**Finding the biaxial strain in the (0001) plane that gives GaN (wurtzite) a prescribed in-plane stress**

For GaN (wurtzite), the in-plane stress depends on the biaxial strain in the (0001) plane. The aim is to find the setting that gives 3.8 GPa within a tolerance of 0.4 GPa, and PBE calculations in CP2K are used for this. Only a limited set of settings is available for the calculations, namely -1, -0.5, +0.5 and +1 %.

A first run is made at −0.5 %, and a value of −2.0 GPa is obtained.
The next setting is fixed by the observation that more stretching needs more tensile stress. As the present value is too low, the run is made at +1 %. It gives 3.8 GPa.
With 3.8 GPa at +1 %, the result lies within the tolerance, and the search is ended after two runs.